At which biaxial strain in the (001) plane does the static permittivity of ScNbO4 (P2/c) reach 25.21, within 0.03? Calculations with r2SCAN in the unnamed code answer this. The available settings are 0, +1, +2 and +3 %, and no others.

We begin at 0 % and get 25.14. The first run sat at an end of the range. Its value was too low. So only the settings on one side are left. We try +1 % next and get 25.22. The value lies within the tolerance, so we stop.